## Maximum zone-centre phonon frequency without LO shift across crystals that contain mercury: searching for a target value

We have 12 crystals that contain mercury and want the one whose maximum zone-centre phonon frequency without LO shift is 123 cm⁻¹, give or take 20 cm⁻¹. Each candidate is calculated separately with PET-OMAD-S in UPET.

The mean atomic mass is already known for every candidate, as listed below.

| candidate | mean atomic mass (u) |
|---|---|
| HgPtTeSe (P4/mmm) | 151 |
| MgHgSe2 (P-4m2) | 96 |
| Hg2TeSe (R3m) | 152 |
| LaHg2 (P6/mmm) | 180 |
| HgPb2TeSe2 (Immm) | 150 |
| MgHgTeSe (R3m) | 108 |
| Mg2HgO3 (I4/mmm) | 50 |
| CdHgS2 (R3m) | 94 |
| Hf2HgN2 (P4mm) | 117 |
| LiAl2Hg2 (P4/nmm) | 92 |
| MgHg2S3 (I-4m2) | 87 |
| MgHg2Se3 (Immm) | 110 |

A rule of thumb from earlier work on crystals that contain mercury: where the mean atomic mass is higher, the maximum zone-centre phonon frequency without LO shift is mostly lower. This guides the choice here.

1. Starting with Mg2HgO3, the result is 539 cm⁻¹.
2. Too high. A higher mean atomic mass should help, so HgPb2TeSe2 is next, with a mean atomic mass of 150 u, and it gives 117 cm⁻¹.

So this crystal is the one, found after two runs.